The task is to determine the biaxial strain in the (001) plane that brings the mean nearest-neighbour distance of AlIn3Pt2 (Cmmm) to 2.622 Å, allowing a deviation of 0.004 Å. Each run is a PBEsol calculation in VASP 6.6.1. Consider only -4.5, -3, -1.5 and 0 %, since runs at any other setting are not possible here.

The first run, at 0 %, gives 2.648 Å. The current result is too high. It is known that stretching a crystal usually moves its atoms apart. The search therefore moves to -1.5 %, which gives 2.632 Å. From the last two runs, a linear estimate gives -2.4 %. The run at the nearest setting, -3 %, yields 2.614 Å. Result. Between -3 % and -1.5 % there is no further setting, and the target 2.622 Å lies between their results. Neither is within the tolerance. The best available choice is -3 %, which gives 2.614 Å. Interpolating linearly, the target corresponds to about -2.3 %.